For AlInAsP (Pmm2), the share of As replaced by Sb is sought at which the mean nearest-neighbour distance comes to 2.5343 Å, with a tolerance of 0.0050 Å. The runs are PBE calculations performed in the unnamed plane-wave code. Calculations can be carried out only at 0, 33.3, 66.7 and 100 %.

The search begins at 33.3 %, where the value is 2.5025 Å.

As the result is too low and its dependence on the setting is not yet known, a second run follows at 66.7 %, which yields 2.5247 Å.

The change was in the right direction but insufficient, so the next run is made further on, at 100 %. It yields 2.5505 Å.

The search ends without a suitable setting. Although 2.5343 Å lies between the results for the adjacent settings 66.7 % and 100 %, both fall outside the tolerance. The nearer result is that for 66.7 %, 2.5247 Å, and a straight line between the two reaches the target at about 79 %.